Suppose we want the volume per atom of Zn5CdS6 (P3m1) to be 19.800 Å³, within 0.020 Å³. At which pressure does this happen? We find out through calculations with PBEsol, run in GPAW. Only 0, 0.5, 1 and 1.5 GPa are available as settings for the runs, and any answer must be chosen from among them.

A first run at 0 GPa gives us 20.058 Å³. Because the current value is too high, we need to push it the other way. Here a basic physical fact helps: pressure lowers the volume per atom. Following it, we choose 1 GPa and obtain 19.802 Å³. The result lies within the tolerance, which means the search is finished. Reaching 19.800 Å³ took two runs.